# The formation energy of crystals that contain molybdenum and the search for a target value

In this section I try to find which of 10 crystals that contain molybdenum has a formation energy of −0.369 eV/atom to within 0.090 eV/atom, calculating the formation energy of one candidate after another with vdW-DF in SIESTA 5.4.2.

The mean nearest-neighbour distance of each candidate is already known from earlier calculations and is listed in the table below.

| candidate | structure | mean nearest-neighbour distance (Å) |
|---|---|---|
| TaW2Mo | Pmmm | 2.7947 |
| W3MoO12 | Pmmm | 1.9234 |
| IrMo | Pmma | 2.7512 |
| TiCu2Mo | Pmn2_1 | 2.6309 |
| Nb3W4Mo | Cmm2 | 2.7770 |
| NbMoCN | R3m | 2.1694 |
| Nb4Mo2C3N3 | P3m1 | 2.2096 |
| MoSi2C3 | P3m1 | 1.9403 |
| TaW2Mo | F-43m | 2.7987 |
| WMoO5 | Amm2 | 1.9225 |

Earlier results for crystals that contain molybdenum show that those with a larger mean nearest-neighbour distance mostly also have a higher formation energy, and this trend was used to guide the choice of candidates.

The first calculation was done for TaW2Mo (Pmmm), and the result is −0.111 eV/atom.

Since the result is too high, I chose a crystal with a smaller mean nearest-neighbour distance next, namely IrMo (2.7512 Å), and it gives −0.333 eV/atom.

That is within the tolerance, which identifies this crystal as the one being searched for.